We search 9 crystals that contain silicon for a minimum direct gap of 1.97 eV within 0.20 eV. The minimum direct gap of each candidate is calculated separately with G0W0@LDA in ABINIT 10.8.3. The crystal structures had been relaxed beforehand with a different method, PBE.

For all candidates, the mean atomic mass is known in advance, as listed below.

```
candidate           mean atomic mass (u)
Sr3SiSe (P3m1)                     73.98
SiGe (P-6m2)                       50.36
SiC (wurtzite)                     20.05
Si5Ge (P3m1)                       35.51
TiSiC2 (P-4m2)                     24.99
SiGeO4 (Cmmm)                      27.45
SiGe (zinc blende)                 50.36
SiC2 (P3m1)                        17.37
GeSiC2 (P-4m2)                     31.18
```

We rely on a trend found in earlier results for crystals that contain silicon. A higher mean atomic mass there mostly comes with a smaller minimum direct gap. This trend informs which candidate to try.

The first calculation, for SiGe (P-6m2), gives 0.77 eV. This result is too low, so the next candidate should have a lower mean atomic mass. It is Si5Ge, with a mean atomic mass of 35.51 u, and gives 1.81 eV. The crystal therefore meets the target. No further candidates were examined.